**A crystal with a chosen formation energy among crystals of four elements**

I ask which of 12 crystals of four elements has a formation energy of -2.695 eV/atom, within 0.100 eV/atom, and calculate the formation energy for one candidate at a time with PBEsol in GPAW.

For every candidate I already have the mean atomic mass, as the following table shows.

| candidate | structure | mean atomic mass (u) |
|---|---|---|
| NiCu4AgSn2 | Amm2 | 82.3 |
| AlGaW4C2 | P-6m2 | 107.0 |
| LaNiPtSi2 | I4mm | 89.8 |
| CaCoNiBi2 | I-4m2 | 115.1 |
| MgZnHgTe3 | C222_1 | 112.2 |
| Ge2BiSb3Te8 | Cm | 124.3 |
| Na3P2NO6 | Imm2 | 20.1 |
| HfTi2Pb3O9 | Cmmm | 69.3 |
| K3MgCd2F9 | P-3m1 | 35.8 |
| Cd7HgTe2S6 | P3m1 | 89.7 |
| Hf2NbFeO8 | Cmm2 | 52.8 |
| RbKMn2F6 | Fm-3m | 34.8 |

Among crystals of four elements, a higher mean atomic mass has mostly gone with a higher formation energy in earlier results. I let this guide which candidate to try.

1. Beginning with MgZnHgTe3, I get -0.447 eV/atom.
2. Since the result lies above the target, I choose a candidate with a lower mean atomic mass. It is K3MgCd2F9 (35.8 u), and the result is -2.691 eV/atom.

So this is the crystal the search was meant to find.